Our goal is a crystal with a transverse speed of sound of 2.36 km/s, within 0.08 km/s, among 11 crystals that contain tin. With r2SCAN+D3(BJ) in VASP 6.6.1, we calculate one candidate at a time until we find one. The table below lists the volume per atom of every candidate, taken from earlier calculations.

| candidate | structure | volume per atom (Å³) |
|---|---|---|
| Si4GeSnC2 | I-4 | 15.8 |
| SrSnO3 | cubic perovskite | 13.3 |
| CdSnAs2 | I-42d | 27.9 |
| MgSnAs2 | I-42d | 27.2 |
| CdSnAs2 | P-4m2 | 27.9 |
| CaSnO3 | cubic perovskite | 12.9 |
| BaSnO3 | cubic perovskite | 14.1 |
| CdSnAs2 | R-3m | 22.4 |
| BaCaSn2O6 | Fm-3m | 13.5 |
| Si2SnC | I-42d | 16.8 |
| SnC | zinc blende | 16.0 |

For crystals that contain tin, earlier results suggest that a larger volume per atom mostly goes with a lower transverse speed of sound. This trend helps us decide which candidate to try next. Our first choice is Si2SnC. Its transverse speed of sound is 4.16 km/s. Because the value is above the target, we look for a larger volume per atom and take CdSnAs2 (I-42d) (27.9 Å³). Its result is 2.13 km/s. A straight line through the last two results puts the target at a volume per atom of about 26.6 Å³. Of the candidates left, MgSnAs2 is closest, at 27.2 Å³. It gives 2.37 km/s. This crystal is therefore the one we were looking for, and the search ends here.